This section identifies which of 13 crystals that contain tellurium reaches a mean nearest-neighbour distance of 2.847 Å to within 0.030 Å. Each candidate is calculated in turn with SevenNet-0+D3(BJ) in SevenNet.

Below, each candidate is listed with its known mean atomic mass.

```
candidate       structure  mean atomic mass (u)
Mo2TeSe3            P-3m1                    93
Ga6In2Te3Se5         P3m1                    89
Sc2Sb2Te3Se3           Cm                    95
WTeS                  R3m                   114
MgCdTe2               R3m                    98
Bi2TeSe2               Cm                   141
Na4SrTe2F2         P4/mmm                    53
BaTeO3             P2_1/m                    63
BiSb3Te3S3             Cm                   105
RhAsTe              P2_13                   102
K3NaTe2O8           P-3m1                    37
LaTeF              P4/nmm                    95
HgTe          zinc blende                   164
```

The choice of candidates follows a trend from earlier results for crystals that contain tellurium: a higher mean atomic mass mostly comes with a larger mean nearest-neighbour distance.

We start with Mo2TeSe3, which gives 2.569 Å.

Being below the target, the result calls for a higher mean atomic mass. The next candidate, WTeS at 114 u, gives 2.524 Å.

The value for WTeS lies further from the target than expected from the mean atomic mass. This shows that the mean atomic mass is not all that counts. The search proceeds. Being below the target, the result calls for a higher mean atomic mass. The next candidate, HgTe at 164 u, gives 2.840 Å.

This crystal is therefore the one sought, found after three runs.